## A worked example: the mean nearest-neighbour distance of MnWSb2 (P-3m1) as a function of the pressure

Suppose we need the mean nearest-neighbour distance of MnWSb2 (P-3m1) to be 2.748 Å, to within 0.006 Å. At which pressure does that happen? Calculations with PBE in GPAW 26.7.0 can tell us. You cannot pick any value you like here. Runs are possible at 0, 1.5, 3, 4.5 and 6 GPa, and at no other settings.

As a first run, we take 0 GPa. This gives 2.763 Å. So far the value is too high. Since pressure usually brings the atoms closer together, the next setting should lie on the side this points to, so we try 1.5 GPa. It gives 2.744 Å. We are now within the tolerance, which ends the search after two runs.